### Search over the biaxial strain in the (001) plane for a target in-plane stress of K2Li3GaO4 (P2_1/c)

The aim of this part was to find the biaxial strain in the (001) plane at which the in-plane stress of K2Li3GaO4 (P2_1/c) reached -1.14 GPa, within 0.20 GPa. To answer this, calculations were run with PET-OMat-S+D3(BJ) in UPET. For this question, the available settings were -1.6, -0.8, +0.8 and +1.6 %, and each run used one of these values.

The first setting tried was +0.8 %, and the result was 0.93 GPa.
At this point the value was too high. From physics, more stretching needs more tensile stress. Following this, -0.8 % was run next and gave -1.05 GPa.
This result was close enough to the target of -1.14 GPa, and the search was stopped after two runs.